Which share of Cs replaced by Rb brings the density of CsCl (rock salt) to 2.861 g/cm³, give or take 0.030 g/cm³? The answer comes from PBEsol calculations in VASP. The data set covers 0, 25, 50, 75 and 100 % and no intermediate settings.

The search opens with a run at 25 %, which gives 3.265 g/cm³. This is too high, and one run does not show which way to go, so a second run follows at 0 %. It gives 3.404 g/cm³. A straight line through the last two runs reaches the target at about 98 %. The nearest available setting is 100 %, which gives 2.867 g/cm³. That result is close enough to 2.861 g/cm³, and the search stops after three runs.

The table below lists every run described above, in the order in which they were made.

```
share replaced (%)	density (g/cm³)
25	3.265
0	3.404
100	2.867
```